Calculations with PBEsol in the unnamed code were run on one candidate at a time to find which of 10 crystals that contain tantalum had a density of states near the Fermi level of 0.23 states/eV per atom, within 0.03 states/eV per atom. For each candidate, mean nearest-neighbour distance was available from earlier calculations and is shown here.

```
candidate            mean nearest-neighbour distance (Å)
Ta2W (P-3m1)                                       2.780
Ta3VC2 (P3m1)                                      2.130
TaMoN (P3m1)                                       2.120
TaSn2SbO6 (Pmm2)                                   2.034
Ti2TaGe6 (C222)                                    2.645
ZrTa2C3 (P-3m1)                                    2.239
Ta2Re3 (R-3m)                                      2.717
TiTaV2C4 (C2/m)                                    2.085
Ta3Pt (Pm-3n)                                      2.643
TaBe2 (cubic Laves)                                2.420
```

For crystals that contain tantalum, earlier results indicated that density of states near the Fermi level mostly rose with mean nearest-neighbour distance, with a larger mean nearest-neighbour distance giving a higher density of states near the Fermi level. Candidates were chosen accordingly.

Starting with Ta3VC2, the result was 0.33 states/eV per atom. The value was too high. The search moved to a smaller mean nearest-neighbour distance with TaSn2SbO6 (2.034 Å), which gave 0.23 states/eV per atom. This crystal was within the tolerance of the target, and the search ended after two runs.